Here we search among 13 crystals of space group P-3m1 that contain oxygen for one with a density of 6.9 g/cm³, within 0.2 g/cm³. Each candidate is calculated in turn with r2SCAN+rVV10 in VASP 6.6.1.

The mean atomic mass of each candidate is already known and is listed below.

| candidate | mean atomic mass (u) |
|---|---|
| CoH2O2 | 18.59 |
| PtIrO4 | 75.22 |
| W2MoO9 | 50.64 |
| Ti3SbO2 | 49.56 |
| Ce2TiO6 | 47.12 |
| Al2Ge2O5 | 31.02 |
| MgCd2O3 | 49.52 |
| Ce2HfO6 | 61.64 |
| Sc2Ge2O5 | 35.02 |
| NiH2O2 | 18.54 |
| Ce2ZrO6 | 51.94 |
| Y2Ge2O5 | 44.79 |
| Ga2Fe2O5 | 36.79 |

Among crystals of space group P-3m1 that contain oxygen, a higher mean atomic mass has mostly gone together with a higher density in earlier results. This helps us decide which candidate to try. Starting with W2MoO9, we get 6.1 g/cm³. The result is below the target, so we pick a crystal with a higher mean atomic mass. Ce2HfO6, at 61.64 u, gives 8.3 g/cm³. Drawing a straight line through the last two points, we expect the target at a mean atomic mass of roughly 54.64 u. Ce2ZrO6, with 51.94 u, is nearest among those left. Its result is 6.9 g/cm³. The value agrees with the target within the tolerance, and the search is complete after three runs.